Here we search for a minimum direct gap of 1.0 eV, within 0.2 eV, among 10 crystals of three elements. Candidates are calculated one at a time with PBEsol in the unnamed plane-wave code. The following table shows the mean nearest-neighbour distance for all candidates, known from earlier calculations.

| candidate | mean nearest-neighbour distance (Å) |
|---|---|
| Al2In3Sb5 (R3m) | 2.733 |
| MoSiSn (P3_212) | 2.716 |
| SrSnS3 (Pnma) | 2.630 |
| Ba3As2O8 (R-3m) | 1.913 |
| Mg5CdO6 (Cm) | 2.034 |
| K2HF (P4/mmm) | 2.704 |
| Y2CdS4 (spinel) | 2.588 |
| GaAlN2 (R-3m) | 2.054 |
| K2TiF6 (P-3m1) | 2.080 |
| YTaO4 (P4/nbm) | 1.966 |

We pick candidates with one trend in mind. In earlier results for crystals of three elements, a larger mean nearest-neighbour distance mostly came with a smaller minimum direct gap.

We start with YTaO4. Its minimum direct gap is 4.3 eV.

Too high. Next is SrSnS3, whose mean nearest-neighbour distance is larger, at 2.630 Å. Its result is 1.0 eV.

We are within the tolerance now, so the search stops here with this crystal after two runs.